A search among crystals of four elements for a crystal with a given volume per atom

Among 9 crystals of four elements, we seek one whose volume per atom equals 12.38 Å³ within 0.70 Å³, evaluating the candidates one after another with PET-OMat-S in UPET 0.3.1. Each candidate's mean atomic mass, already known, appears in the table below.

```
candidate    structure  mean atomic mass (u)
Y2Sc4AlN7         Imm2                  34.5
Li4NiHg2Sn         R3m                  75.8
Al5GaSb3As3       P3m1                  66.2
HfCrCN            P3m1                  64.1
GeSnPb2Cl8          Pm                  74.1
IrRuSiGe          P2_1                  98.5
MgCd5Te5Se          Cm                 108.6
Ta2NbVS8          Pmmm                  63.5
Mg2SiSnN4          I-4                  31.4
```

For crystals of four elements, earlier results indicate that the volume per atom is mostly larger where the mean atomic mass is higher, and the search made use of this. The first calculation, for GeSnPb2Cl8, yields 30.26 Å³. With the result too high, the search moves to Mg2SiSnN4, whose mean atomic mass of 31.4 u is lower, and obtains 12.52 Å³. Its value matches the target of 12.38 Å³ within the tolerance, so this crystal is the one the search was looking for.